For ZrS2 (CdI2 type), the task is to find the biaxial strain in the (0001) plane at which the static permittivity comes to 38.0, give or take 0.1. The runs were done with PBE+D3(BJ) in VASP 6.6.1. One thing to be aware of is that the setting cannot be varied freely. Runs are possible at -2.25, -1.5, -0.75 and 0 % and at no other values.

I started at 0 %, which gives 36.7. Starting at an extreme setting has a useful consequence here: the value was too low, so every remaining candidate lies on the same side. The next run used -0.75 % and returned 37.1. A straight line through the last two runs reaches the target at about -2.44 %. The nearest setting available is -2.25 %, which gives 39.4. If the value changed linearly, the target would be reached near -1.34 %. So the next run is at -1.5 %, the nearest setting available, giving 38.0. That is close enough to 38.0, so no further runs were needed.